Finding the strain along [1-100] under uniaxial stress at which ReB2 (P6_3/mmc) reaches a target maximum zone-centre phonon frequency without LO shift

To locate the strain along [1-100] under uniaxial stress at which ReB2 (P6_3/mmc) attains a maximum zone-centre phonon frequency without LO shift of 777 cm⁻¹ within 1 cm⁻¹, we performed PET-OMat-S calculations in UPET at several settings. The setup permits computations at -2, -1, 0, +1 and +2 %, and no further settings are included in the series.

At +1 %, the starting point of the search, the result is 769 cm⁻¹. Since the value is too low and a single point cannot indicate which way to proceed, a second run at +2 % follows. It gives 766 cm⁻¹. Drawing a straight line through the two most recent results, we estimate that the target is reached near -1.7 %. We therefore run at -2 %, the closest available setting, and obtain 780 cm⁻¹. A straight line through the last two runs reaches the target at about -1.1 %. The nearest available setting is -1 %, and there the calculation gives 777 cm⁻¹. This lies within the tolerance around the target of 777 cm⁻¹, so the search ends here after four runs.